Among 13 crystals that contain nitrogen, we want one whose band gap comes to 0.82 eV, within 0.20 eV. The calculations use LDA in the unnamed code, one candidate at a time. Earlier calculations give us the volume per atom of every candidate, listed here:

| candidate | structure | volume per atom (Å³) |
|---|---|---|
| BN | rock salt | 5.2 |
| GaAlN2 | P-4m2 | 10.6 |
| ScAl3N4 | P1 | 10.9 |
| AlN | P1 | 10.2 |
| Al2InN3 | Cmc2_1 | 11.6 |
| AlN | rock salt | 8.1 |
| Cu3N | Pm-3m | 12.9 |
| GaN | P6_3/mmc | 10.9 |
| ScGa7N8 | Cm | 11.4 |
| Cu3N | ReO3 type | 12.9 |
| GeCN2 | R-3m | 12.5 |
| GdN | WC type | 14.7 |
| C3N4 | R3m | 8.5 |

Earlier results for crystals that contain nitrogen show that those with a larger volume per atom mostly have a smaller band gap. We use this to guide our choice. Our first candidate, C3N4, gives 1.04 eV. The value is above the target. We move to a larger volume per atom and pick AlN (P1), with 10.2 Å³, which gives 4.32 eV. The value for AlN (P1) went the wrong way, even though its volume per atom suggested otherwise. So the volume per atom is not all that counts, and we continue. We are above the target, which points to a larger volume per atom. The next candidate is GdN, with a volume per atom of 14.7 Å³, and it gives 0.21 eV. That is too low, so next we try a crystal with a smaller volume per atom: Cu3N (Pm-3m), whose volume per atom is 12.9 Å³. It gives 0.00 eV. Here the rule of thumb fails, since Cu3N (Pm-3m) gives a value further from the target. The volume per atom is not all that matters, so we keep searching. To bring the value up, we go to a crystal with a smaller volume per atom: Al2InN3, at 11.6 Å³. This gives 2.45 eV. A linear estimate based on the last two results points to a volume per atom of about 12.5 Å³. We pick GeCN2, whose volume per atom of 12.5 Å³ is nearest among the remaining crystals, and get 0.82 eV. This crystal meets the target of 0.82 eV, so no more candidates need to be checked. In total the search took six runs.